How to set the biaxial strain in the (111) plane so that MgAg (CsCl type) reaches a chosen Fermi velocity

To find the biaxial strain in the (111) plane that brings the Fermi velocity of MgAg (CsCl type) to 13.00 ×10⁵ m/s (within 0.01 ×10⁵ m/s), I ran a series of vdW-DF-C09 calculations with SIESTA 5.4.2. You can't pick an arbitrary value here. Runs are possible only at -1.5, -0.75, 0, +0.75 and +1.5 %.

At 0 % the result is 13.03 ×10⁵ m/s. Too high, but a single run doesn't show the trend. A second run at +1.5 % gives 12.96 ×10⁵ m/s. Drawing a straight line through the last two points puts the target near +0.64 %. The closest setting I can use is +0.75 %, and it gives 13.00 ×10⁵ m/s. That is within the tolerance, so the search stops here.